Finding a target mean nearest-neighbour distance among crystals that contain aluminium

Using GPAW with r2SCAN, candidates from 10 crystals that contain aluminium are calculated one by one until one has a mean nearest-neighbour distance of 2.5226 Å within 0.0100 Å.

Listed below: the known mean atomic mass of all candidates.

| candidate | structure | mean atomic mass (u) |
|---|---|---|
| ZnAlSbSe | R3m | 73.3 |
| AlAs | rock salt | 51.0 |
| NbAl | Cmmm | 59.9 |
| Zr2Al2O7 | C2/m | 31.7 |
| SrAlP | P4/nmm | 48.5 |
| CaAl2S4 | spinel | 31.8 |
| AlP | NiAs type | 29.0 |
| AlGa3Sb4 | P-43m | 90.4 |
| ZnAl2S4 | spinel | 35.4 |
| AlGaIn2Sb4 | Pmm2 | 101.7 |

Earlier results for crystals that contain aluminium show that those with a higher mean atomic mass mostly have a larger mean nearest-neighbour distance. This guides the choice. First up: NbAl, with a mean nearest-neighbour distance of 2.8216 Å. Since the result exceeds the target, CaAl2S4 follows, with a lower mean atomic mass of 31.8 u, and yields 2.4899 Å. From the last two results, a straight line points to a mean atomic mass near 34.6 u. Running ZnAl2S4, at 35.4 u, gives 2.3523 Å. Against expectation, ZnAl2S4 lands further from the target. Clearly mean atomic mass alone does not decide, and the search continues. Since the result falls short of the target, AlAs follows, with a higher mean atomic mass of 51.0 u, and yields 2.6337 Å. Drawing a straight line through the last two points suggests a mean atomic mass of roughly 44.8 u, so SrAlP (48.5 u) is next. It gives 2.5147 Å. This is the crystal that was looked for. It meets 2.5226 Å, and the search needed five runs.